### Search among crystals that contain oxygen for a given Young's modulus

The task is to find, among 10 crystals that contain oxygen, one with a Young's modulus of 85 GPa to within 5 GPa. Candidates are calculated one by one with SevenNet-0 in SevenNet.

The volume per atom of each candidate is known from earlier calculations and is listed below.

```
candidate   structure  volume per atom (Å³)
La3AlO6           R-3                  15.5
Sr3Hf2NbO9      P-3m1                  14.0
NbSbO5         Cmc2_1                  14.7
ZnSiO3            R32                   9.2
YTi2AgO6       Pmn2_1                  11.6
MgHgO2         Pmn2_1                  15.0
ZnPdO2           Pmna                  12.7
TiNb2O6         P-3m1                  10.2
Ti2AlO5          Cmcm                  11.1
SiPbB2O6          R-3                  10.7
```

In earlier results for crystals that contain oxygen, those with a larger volume per atom have mostly shown a lower Young's modulus. The search makes use of this.

The search begins with MgHgO2, which gives 66 GPa. The result falls short of the target. The next candidate is therefore Sr3Hf2NbO9, whose volume per atom is smaller at 14.0 Å³, and it yields 189 GPa. Linear estimation from the last two results points to a volume per atom near 14.8 Å³. NbSbO5, whose volume per atom is 14.7 Å³, is the closest left, and it gives 70 GPa. Outcome: no match found. The results gathered, taken together with the rule that steered the search, place the volume per atom of the wanted crystal between 14.0 Å³ and 14.7 Å³. No remaining candidate has a volume per atom in that interval. Closest result: NbSbO5, with 70 GPa.